For Y2InCu3O6 (C2/m), the pressure is changed until the maximum zone-centre phonon frequency without LO shift is 731 cm⁻¹, within 3 cm⁻¹. All runs are done with PBEsol in the unnamed code. Only the values 0, 4, 8 and 12 GPa can be sampled in the calculations.

A first run at 4 GPa yields 689 cm⁻¹. Too low so far. To find the direction, a second run is made at 0 GPa, giving 665 cm⁻¹. The last two runs, joined by a straight line, point to about 11.0 GPa. At 12 GPa, the nearest available setting, the result is 732 cm⁻¹. This value is close enough to the target. The search is complete after three runs.